Finding a crystal with a chosen band gap among crystals of space group P-31m that contain tellurium

Among 8 crystals of space group P-31m that contain tellurium, one with a band gap of 0.87 eV is wanted, to within 0.03 eV. The band gap is obtained for each candidate in turn with rVV10, using the unnamed plane-wave code. Earlier calculations provide the volume per atom of every candidate, as listed in the following table.

| candidate | volume per atom (Å³) |
|---|---|
| GaGeTe3 | 31.02 |
| GeBiTe3 | 34.90 |
| ScSiTe3 | 31.12 |
| AlPbTe3 | 33.01 |
| AlSiTe3 | 29.92 |
| Ge2Te3 | 30.84 |
| AlGeTe3 | 30.81 |
| AlSnTe3 | 33.29 |

Earlier results for crystals of space group P-31m that contain tellurium show that those with a larger volume per atom mostly have a smaller band gap. This trend, which holds for crystals of space group P-31m that contain tellurium, guides the choice of candidates.

First, AlGeTe3 is calculated, giving a band gap of 0.65 eV. That falls short, so the next candidate is AlSiTe3, with a smaller volume per atom of 29.92 Å³. The calculation gives 0.88 eV. The search therefore ends here, after two runs, with this crystal as the answer.